# Which of the crystals of the CsCl type has the net spin moment per atom we are after?

The task is to find, among 8 crystals of the CsCl type, a crystal whose net spin moment per atom is 1.94 μB within 0.04 μB. We use LDA in FLEUR MaX-R8.1 and calculate one candidate after the other. For the geometry, we used structures that had already been relaxed with PBEsol.

For each candidate, the density of states near the Fermi level is known from earlier calculations, as shown in the table.

| candidate | DOS within 0.2 eV of the Fermi level (states/eV per atom) |
|---|---|
| MnAu | 0.745 |
| MnCo | 1.064 |
| CoPt | 1.913 |
| FePt | 1.530 |
| CoPd | 1.696 |
| MnAl | 1.116 |
| FeNi | 1.639 |
| FePd | 1.568 |

Earlier results for crystals of the CsCl type show that those with a higher density of states near the Fermi level mostly have a smaller net spin moment per atom. We use this to guide the choice.

We start with MnAl. Its net spin moment per atom is 0.88 μB.

That is too low, so the next candidate should have a lower density of states near the Fermi level: MnAu, with 0.745 states/eV per atom. It gives 1.96 μB.

We are within the tolerance now, so the search stops here with this crystal after two runs.